Using PBEsol in GPAW 26.7.0 with local orbitals, we look through 10 crystals that contain iron one by one for a maximum atomic spin moment of 1.995 μB, within 0.050 μB. From previous calculations, the density of states near the Fermi level of each candidate is as follows.

```
candidate           DOS within 0.2 eV of the Fermi level (states/eV per atom)
NbFeCo3Cu3 (P-4m2)                                                       0.60
Fe5Co3 (Im-3m)                                                           0.62
Fe3Sn (P6_3/mmc)                                                         0.67
MnFeCo2 (P4/mmm)                                                         0.55
LiFeAs (P4/nmm)                                                          0.61
Fe2TeSe (Pmmn)                                                           1.02
Fe3Cu3Sb2 (P-4m2)                                                        0.76
GaFe3 (P6_3/mmc)                                                         0.82
SrHfFe4Ge4 (C2/m)                                                        0.65
Fe2BiPO6 (R3m)                                                           0.35
```

For crystals that contain iron, previous results suggest that the maximum atomic spin moment is usually smaller when the density of states near the Fermi level is higher. This steers the search. For NbFeCo3Cu3, the first candidate, the calculated maximum atomic spin moment is 2.741 μB. Since the value is too high, a crystal with a higher density of states near the Fermi level comes next. That is Fe3Cu3Sb2, at 0.76 states/eV per atom, and it yields 2.338 μB. The linear estimate from the last two results is a density of states near the Fermi level of about 0.90 states/eV per atom. The closest remaining candidate is GaFe3, at 0.82 states/eV per atom, which gives 2.028 μB. The target is reached with GaFe3, at 2.028 μB. The search took three runs.